For Al4Bi2O9 (Pbam), the goal is a band gap of 2.66 eV within 0.01 eV, and the biaxial strain in the (001) plane that gives it is sought through PBE+D3(BJ) calculations in SIESTA. Structures used here come from an earlier relaxation with PBEsol. Only the settings -1, 0, +1 and +2 % were available for the runs.

The search begins at 0 %, with a result of 2.72 eV. The result lies above the target. To find out which way to move, the next run is made at +1 %, which gives 2.77 eV. The last two runs, joined by a straight line, point to about -1.2 %. The run is made at -1 %, the nearest available setting, with a result of 2.66 eV. Here the target of 2.66 eV is met within the tolerance, after three runs in total.